## Adjusting the biaxial strain in the (001) plane to obtain the required mean nearest-neighbour distance in Si6Ge3Sn2C (Cm)

The aim is to find the biaxial strain in the (001) plane at which the mean nearest-neighbour distance of Si6Ge3Sn2C (Cm) reaches 2.2705 Å, to within 0.0010 Å. This is answered with r2SCAN calculations in VASP 6.6.1. Runs may be carried out at -2.25, -1.5, -0.75 and 0 %, and at no other settings.

The search begins at 0 %, where the value is 2.2841 Å. It is known that stretching a crystal usually moves its atoms apart. With the present value too high, the search therefore moves to -1.5 %, which returns 2.2702 Å. With this the target of 2.2705 Å is met to within tolerance, and no further runs are needed.